Using r2SCAN in the unnamed plane-wave code, we will search for the pressure at which the volume per atom of GaSb (zinc blende) comes to 29.32 Å³, allowing a deviation of 0.20 Å³. Keep in mind that runs can only be done at the following settings: -1, 0, 0.3, 0.7, 1.5, 3, 5, 7.5 and 10 GPa.

Our first try is at 0 GPa, and it gives 28.84 Å³. So far the value is too low. Since pressure lowers the volume per atom, the next setting should lie on the side this points to, so we try -1 GPa. It gives 29.42 Å³. Here the result matches the target of 29.32 Å³ within the tolerance, and the search ends.